Which of 10 crystals of space group Amm2 that contain phosphorus has a minimum direct gap of 0.43 eV, within 0.05 eV? We calculate the minimum direct gap for one candidate at a time with PBE in Quantum ESPRESSO. Earlier calculations provide the mean nearest-neighbour distance of every candidate. We collect them in the following table.

| candidate | mean nearest-neighbour distance (Å) |
|---|---|
| Al4As3P | 2.4364 |
| Al4SbP3 | 2.4227 |
| Ga4As3P | 2.4398 |
| AlIn3SbP3 | 2.5193 |
| Li5PS4Cl2 | 2.2381 |
| Al4AsP3 | 2.3950 |
| Al2Ga2AsP3 | 2.3929 |
| K4Li2AsP | 2.8983 |
| Ga4AsP3 | 2.3972 |
| AlGa3Sb2P2 | 2.4899 |

For crystals of space group Amm2 that contain phosphorus, earlier results suggest that the minimum direct gap is mostly smaller where the mean nearest-neighbour distance is larger. We let this guide the search.

Starting with Ga4AsP3, we get 1.09 eV.

The result is above the target, so we pick a crystal with a larger mean nearest-neighbour distance. AlGa3Sb2P2, at 2.4899 Å, gives 0.15 eV.

Drawing a straight line through the last two points, we expect the target at a mean nearest-neighbour distance of roughly 2.4623 Å. Ga4As3P, with 2.4398 Å, is nearest among those left. Its result is 0.43 eV.

Its value matches the target of 0.43 eV within the tolerance, so this is the crystal the search was meant to find.